## Worked solution: a target density of states near the Fermi level among crystals with the Heusler structure that contain silver

Question: which of these 10 crystals with the Heusler structure that contain silver reaches a density of states near the Fermi level of 0.81 states/eV per atom, within 0.02 states/eV per atom? I answer it by calculating candidates one by one with PBE in ABINIT 10.8.3.

The table below shows the mean nearest-neighbour distance for every candidate, taken from earlier calculations.

\begin{tabular}{lr}
\hline
candidate & mean nearest-neighbour distance (Å) \\
\hline
TaAgRu2 & 2.73 \\
TiCu2Ag & 2.66 \\
TiZnAg2 & 2.78 \\
TiGa2Ag & 2.79 \\
Zn2AgAu & 2.76 \\
Ag2PdSn & 2.88 \\
CuAg2Sn & 2.87 \\
LiInAg2 & 2.88 \\
TiAl2Ag & 2.78 \\
LiAg2Sn & 2.90 \\
\hline
\end{tabular}

I choose using a trend from earlier results for crystals with the Heusler structure that contain silver: where the mean nearest-neighbour distance is larger, the density of states near the Fermi level is mostly lower. The first candidate is CuAg2Sn. Its density of states near the Fermi level is 0.22 states/eV per atom. The result is below the target. Next I try Zn2AgAu, whose mean nearest-neighbour distance is smaller (2.76 Å), and obtain 0.25 states/eV per atom. Too low. I move to a smaller mean nearest-neighbour distance and choose TiCu2Ag (2.66 Å), which gives 0.81 states/eV per atom. That matches the target of 0.81 states/eV per atom within the tolerance, so I stop here.